This entry searches 9 crystals of space group I4/mmm for a density of states near the Fermi level of 0.270 states/eV per atom, within 0.009 states/eV per atom. Each candidate is calculated in turn with vdW-DF-cx in VASP. For each candidate, the mean nearest-neighbour distance is known from earlier calculations. The values follow.

| candidate | mean nearest-neighbour distance (Å) |
|---|---|
| BaMn2In2 | 2.91 |
| Cu3Si | 2.54 |
| BaMn2Sn2 | 2.87 |
| BaPt2B2 | 2.42 |
| ScCu3 | 2.67 |
| Cu3Sn | 2.70 |
| BaMn2Pb2 | 2.92 |
| BaIr2B2 | 2.38 |
| Cu3Ge | 2.59 |

Earlier data on crystals of space group I4/mmm link the mean nearest-neighbour distance to the density of states near the Fermi level. A larger mean nearest-neighbour distance there mostly means a higher density of states near the Fermi level. This directs the search.

1. The first run is for BaMn2In2. Its density of states near the Fermi level is 1.100 states/eV per atom.
2. Above the target. The search turns to BaIr2B2, whose mean nearest-neighbour distance is 2.38 Å, a smaller value. Its result is 0.252 states/eV per atom.
3. The last two points, joined by a straight line, reach the target near a mean nearest-neighbour distance of 2.39 Å. BaPt2B2 is the nearest candidate left (2.42 Å). It gives 0.271 states/eV per atom.

The search ends with this crystal, after three runs. Its result is within the tolerance.